**A target formation energy among crystals of space group Pm**

Which of 11 crystals of space group Pm has a formation energy of -1.0337 eV/atom, within 0.0800 eV/atom? We calculate the formation energy for one candidate at a time, using MACE-MPA-0 in MACE.

Earlier calculations give the volume per atom of each candidate. The table below lists these values.

| candidate | volume per atom (Å³) |
|---|---|
| TiNiPt2Si4 | 14.6 |
| TiSi2SnO8 | 9.8 |
| Al2In2BiP3 | 25.9 |
| Ni3RuSi3Ge | 13.0 |
| BaCaSn2O6 | 14.2 |
| AlGaIn2As3N | 22.5 |
| Zr4HfTiN6 | 11.7 |
| HfTi3Si4 | 15.4 |
| Al2Ni2Cu3Pt3 | 13.5 |
| ScGa2BN4 | 10.8 |
| Sn2Pb2Te2SeS | 31.3 |

A trend from earlier results guides the choice. Among crystals of space group Pm, those whose volume per atom is larger mostly have a formation energy that is higher.

We start the search with Ni3RuSi3Ge and obtain -0.4825 eV/atom. We are above the target, so the next crystal should have a smaller volume per atom. TiSi2SnO8 fits, with 9.8 Å³, and gives -2.5351 eV/atom. The last two results define a straight line. It reaches the target at a volume per atom of roughly 12.1 Å³, so we take Zr4HfTiN6, with 11.7 Å³. The result is -1.7425 eV/atom. In all, three runs were made, and none produced the crystal we were after. The rule that steered the search, read together with these results, places the wanted volume per atom between 11.7 Å³ and 13.0 Å³. No untried candidate has a value there. The closest was Ni3RuSi3Ge, at -0.4825 eV/atom.